# CaO (rock salt): matching a target density by adjusting the share of Ca replaced by Zn

Our aim is a density of 4.066 g/cm³ for CaO (rock salt), within 0.100 g/cm³. The setting to vary is the share of Ca replaced by Zn, and each run is a rigid-ion Morse calculation in LAMMPS 22 Jul 2025. Runs can be done at 0, 25, 50 and 75 %, but not at any setting in between or beyond.

A first calculation at 50 % yields 4.822 g/cm³.

We are above the target, and with only one run we cannot say which way to go. Trying 75 % gives 5.872 g/cm³.

A linear estimate from the last two runs points to about 32 %. We use 25 %, the nearest setting we can run, and obtain 4.045 g/cm³.

That meets the target of 4.066 g/cm³. The search is complete after three runs.